To find which of 12 crystals of four elements has a density of 6.81 g/cm³ within 0.20 g/cm³, I calculated the density for one candidate at a time with CHGNet 0.3.0 in the chgnet package.

For each candidate the mean atomic mass is already available:

| candidate | mean atomic mass (u) |
|---|---|
| AlIn4BN6 (P3m1) | 48 |
| MgZrOs2C4 (P4mm) | 68 |
| Ca2NbFeO6 (P4/mmm) | 32 |
| HfTi2TaO8 (Pmmm) | 49 |
| ZnGeAsP (I2_12_12_1) | 61 |
| VPbNO2 (P4/mmm) | 61 |
| Ba2ZrSnO6 (P4/mmm) | 58 |
| WGe3Pb3O12 (R3) | 64 |
| BaSrHf2O6 (Fm-3m) | 68 |
| Sr2MgTeO6 (Fm-3m) | 42 |
| ZrTiNbN3 (Imm2) | 46 |
| NaTiBrN (R3m) | 41 |

What helps in picking candidates is that, for crystals of four elements, earlier results mostly pair a higher mean atomic mass with a higher density. The calculation for MgZrOs2C4, the first candidate, gives 9.24 g/cm³. To bring the value down, the next candidate needs a lower mean atomic mass. That is HfTi2TaO8, with 49 u, which gives 6.94 g/cm³. So this crystal is the one, found after two runs.